I search 9 films with (001) faces for an ionisation energy of 8.759 eV, allowing 0.100 eV. One candidate at a time, I compute the ionisation energy with HSE06@PBE in GPAW 26.7.0. All structures were first relaxed with PBEsol, and I used them as they were. From earlier calculations, the candidates have the following band gaps.

```json
[
  {"candidate": "ZrGeO4(001)", "crystal structure": "I4_1/a", "film": "5.3 Å", "band gap (eV)": 5.472},
  {"candidate": "ZnP2(001)", "crystal structure": "P4_12_12", "film": "18.4 Å", "band gap (eV)": 2.126},
  {"candidate": "BaZrS3(001)", "crystal structure": "Pnma", "film": "6.9 Å", "band gap (eV)": 2.806},
  {"candidate": "MgTa2O6(001)", "crystal structure": "P4_2/mnm", "film": "13.8 Å", "band gap (eV)": 4.692},
  {"candidate": "TaAlO4(001)", "crystal structure": "C2/m", "film": "12.3 Å", "band gap (eV)": 5.821},
  {"candidate": "NbGaO4(001)", "crystal structure": "C2/m", "film": "6.3 Å", "band gap (eV)": 5.551},
  {"candidate": "Li2PtF6(001)", "crystal structure": "P4_2/mnm", "film": "13.7 Å", "band gap (eV)": 4.608},
  {"candidate": "Ta3N5(001)", "crystal structure": "Cmcm", "film": "5.1 Å", "band gap (eV)": 1.824},
  {"candidate": "Sr2PdO3(001)", "crystal structure": "–", "film": "13 Å, Sr at the surface", "band gap (eV)": 2.097}
]
```

In earlier results for films with (001) faces, the ionisation energy is mostly higher when the band gap is larger. This tells me which candidate to try. For BaZrS3(001), my first candidate, I obtain 6.626 eV. The value is too low, so the next candidate is Li2PtF6(001), with a larger band gap of 4.608 eV. It yields 8.518 eV. I draw a straight line through the last two results. It meets the target at a band gap near 4.838 eV, so I take MgTa2O6(001), with 4.692 eV, and get 8.754 eV. This crystal meets the requirement, and the search ends.